We want the transverse strain of Sb2S3 (Pnma) to be -0.23 %, within 0.05 %. The question is which strain along [010] under uniaxial stress gives this. Calculations with PBE+D3(BJ) in the unnamed plane-wave code answer it. The allowed settings are -1.5, -0.75, +0.75 and +1.5 %. We cannot run a calculation at any other setting.

At -1.5 %, the first calculation gives 0.51 %.
The value so far is too high. We know that a crystal that is stretched in one direction usually shrinks across it. So the next setting is +0.75 %, on the side this points to. It gives -0.26 %.
This is within the tolerance, so the search ends.
For exactly -0.23 %, interpolation between the runs gives about +0.662 %.